For CdSnO2 (P4mm), the volume per atom should reach 17.9 Å³, within 0.1 Å³. The task is to find the pressure at which this happens. Each run is a rev-vdW-DF2 calculation in VASP 6.6.1. The set of possible settings is 0, 1, 2 and 3 GPa, and no others can be run.

At 0 GPa, the first run gives 18.8 Å³.

So far the result is too high. Since pressure lowers the volume per atom, the next setting should be 1 GPa. The run with 1 GPa gives 18.3 Å³.

The last two runs define a straight line. This line reaches the target at roughly 1.8 GPa. The run at the nearest setting, 2 GPa, gives 17.9 Å³.

This result is within the tolerance of the target. The search ends here.